Which of 9 aluminium vacancies has a defect formation energy of 0.98 eV, within 0.20 eV, is examined here with r2SCAN in VASP, the defect formation energy being calculated for one candidate at a time.

Earlier calculations provide the outward shift of the neighbours for each candidate, as summarized below.

```
candidate    crystal structure                                               defect  mean outward shift of neighbours (Å)
Al3Ga2InN6                  Cm           Al vacancy (site 2 of 3), cell of 35 atoms                                 0.231
MgAl2                     Cmmm           Al vacancy (site 2 of 3), cell of 35 atoms                                -0.020
Al10WMo                   P312           Al vacancy (site 5 of 5), cell of 35 atoms                                -0.024
ScAl3               Cu3Au type                         Al vacancy, cell of 31 atoms                                -0.014
SrAl4                   I4/mmm           Al vacancy (5-fold site), cell of 24 atoms                                -0.150
Al4Ga2As3P3                 Pm           Al vacancy (site 2 of 4), cell of 23 atoms                                -0.043
Zr2AlC                P6_3/mmc                         Al vacancy, cell of 31 atoms                                -0.003
Al2Au             antifluorite                         Al vacancy, cell of 23 atoms                                 0.048
Al2AsP                     R3m  Al vacancy (next to 1 As and 3 P), cell of 27 atoms                                 0.060
```

Earlier results for aluminium vacancies show that those with a larger outward shift of the neighbours mostly have a higher defect formation energy. This trend was used to guide the choice of candidates. The first crystal examined is the Al vacancy in MgAl2, and its defect formation energy is 0.74 eV. This result is too low, so a crystal with a larger outward shift of the neighbours is taken next: the Al vacancy in Zr2AlC, with an outward shift of the neighbours of -0.003 Å. It gives 2.54 eV. This result is too high, so a crystal with a smaller outward shift of the neighbours is taken next: the Al vacancy in ScAl3, with an outward shift of the neighbours of -0.014 Å. It gives 0.95 eV. This crystal meets the target within the tolerance and is thus the one being looked for.